For HfWO5 (Pmn2_1), the biaxial strain in the (100) plane is sought at which the mean nearest-neighbour distance equals 1.9173 Å to within 0.0008 Å. The runs are done with MACE-MPA-0 in MACE. Runs are available only at -1, 0, +1 and +2 %.

A first calculation at 0 % yields 1.9190 Å. So far the value was too high. The next setting, -1 %, lies on the side indicated by the fact that stretching a crystal usually moves its atoms apart. Its result was 1.9148 Å. Between the adjacent settings -1 % and 0 %, the result passes the target of 1.9173 Å. Both values miss the tolerance. The best available is 0 %, giving 1.9190 Å. Interpolating linearly, the target would be reached at about -0.4 %.